We look for the crystal among 9 crystals that contain nickel whose Fermi velocity is 2.653 ×10⁵ m/s, within 0.030 ×10⁵ m/s, and calculate the Fermi velocity of one candidate at a time with vdW-DF in SIESTA. The crystal structures rest on a relaxation with PBE, carried out before the present calculations.

Each candidate's mean atomic mass is known in advance, as the following table shows.

```
candidate        mean atomic mass (u)
Al2NiAg (C2/m)                   55.1
CoNi2Pd (P-6m2)                  70.7
CrNi3 (R-3m)                     57.0
NiPd (R-3m)                      82.6
CoNi2Pt (P4mm)                   92.8
FeNi (P4/nmm)                    57.3
FeNi2Pt (P4mm)                   92.1
MnNi (P4/mmm)                    56.8
Ni2PdPt (P4mm)                  104.7
```

Among crystals that contain nickel, a higher mean atomic mass mostly goes with a lower Fermi velocity, as earlier results show. The search uses this to pick candidates.

The search starts with MnNi, whose Fermi velocity comes out at 3.424 ×10⁵ m/s. To bring the result down, the next candidate is CoNi2Pd, whose mean atomic mass of 70.7 u is higher. It gives 2.658 ×10⁵ m/s. With this result, the search has found the crystal it looks for.